## Search over biaxial strain in the (100) plane for a target density in Si3GeO8 (C2/m)

Below, the biaxial strain in the (100) plane is varied for Si3GeO8 (C2/m) until its density lies within 0.004 g/cm³ of 4.525 g/cm³. The calculations were done in LAMMPS with rigid-ion Morse. Keep in mind that runs exist for -0.5, 0, +0.5 and +1 % only.

The search begins with a run at 0 %. The result is 4.578 g/cm³.

We know that stretching a crystal usually lowers its density. With the value too high, the next run uses +0.5 % and gives 4.551 g/cm³.

The last two runs, joined by a straight line, point to about +0.98 %. The nearest available setting is +1 %. It gives 4.524 g/cm³.

The result lies within the tolerance, and no further runs are needed.